RbAlO2 (Fd-3m): choice of biaxial strain in the (111) plane for a target in-plane stress

For RbAlO2 (Fd-3m), the biaxial strain in the (111) plane is varied until the in-plane stress comes within 0.40 GPa of 3.47 GPa. All runs use PBEsol in VASP 6.6.1. Calculations can be run at -1.6, -0.8, +0.8 and +1.6 % and at no other settings.

At +0.8 %, the first result is 1.72 GPa. The value so far is too low. It is known that more stretching needs more tensile stress. The next setting is therefore +1.6 %. It gives 3.36 GPa. That is within the allowed distance from 3.47 GPa. The search is complete.